## Searching crystals of four elements for a target maximum atomic spin moment

The search covers 10 crystals of four elements. The goal is a maximum atomic spin moment of 3.044 μB, within 0.060 μB. One by one, candidates get a PBE+rVV10L calculation in VASP 6.6.1.

Earlier calculations give the mean nearest-neighbour distance of each candidate. The table lists them.

```
candidate          mean nearest-neighbour distance (Å)
TiCoNiRu (F-43m)                                 2.554
Ca2HfRuO6 (I4/m)                                 2.087
Sr2HfRuO6 (I4/m)                                 2.130
ZnCrAlFe (P4mm)                                  2.559
ZnCrInFe (P4mm)                                  2.649
Ca2TiRuO6 (I4/m)                                 2.052
TaCoNiRu (F-43m)                                 2.599
ZnCrGaFe (P4mm)                                  2.569
Ba2TiRuO6 (Fm-3m)                                2.164
HfCoNiRu (F-43m)                                 2.635
```

Among crystals of four elements, a larger mean nearest-neighbour distance mostly goes with a larger maximum atomic spin moment, according to earlier results. The search uses this to pick the next candidate. We start with Ca2HfRuO6. The result is 1.404 μB. That is too low. So the next crystal should have a larger mean nearest-neighbour distance. We pick ZnCrInFe, with 2.649 Å. It gives 3.046 μB. That is close enough to 3.044 μB. The search among the crystals ends here.